Which of 13 crystals that contain lead has an effective hole mass of 0.237 mₑ, within 0.030 mₑ? We calculate the effective hole mass for one candidate at a time with PBE in GPAW. Earlier calculations provide the minimum direct gap for all candidates, as listed here.

| candidate | structure | minimum direct gap (eV) |
|---|---|---|
| Pb2TeS | Pm | 0.58 |
| TaPb2BiO6 | Amm2 | 2.00 |
| MgPb2SeS2 | P3m1 | 0.73 |
| CsRbPb2Br6 | P4/mmm | 1.72 |
| ZnCdPb6Se8 | P2/m | 0.44 |
| LaTaPb2O6 | C2/m | 2.04 |
| HfFe2PbO6 | R3 | 0.98 |
| PbSbAsO6 | P312 | 2.41 |
| ScPb2SbO6 | Imm2 | 2.92 |
| Pb3TeSeS | Imm2 | 0.36 |
| Pb3TeSe2 | Immm | 0.40 |
| MgTi2PbO6 | I4mm | 2.69 |
| HfTiPb2O6 | Imm2 | 2.78 |

The search relies on a rule for crystals that contain lead. From earlier results, those with a larger minimum direct gap mostly show a larger effective hole mass.

The first candidate is HfFe2PbO6. Its effective hole mass comes out as 1.851 mₑ.

This is too high. So a crystal with a smaller minimum direct gap is next: Pb3TeSeS, with 0.36 eV. It gives 0.130 mₑ.

A straight line through the last two results points to a minimum direct gap of about 0.40 eV. So Pb3TeSe2, with 0.40 eV, is next. This gives 0.124 mₑ.

Against the rule of thumb, Pb3TeSe2 moved away from the target. Other factors than minimum direct gap matter too. We go on. Since the value is too low, the next candidate should have a larger minimum direct gap. We chose Pb2TeS, with 0.58 eV, and found 0.168 mₑ.

Linear estimate: a minimum direct gap of about 0.86 eV. Nearest remaining candidate: MgPb2SeS2 (0.73 eV). Result: 0.220 mₑ.

This is the crystal the search looked for.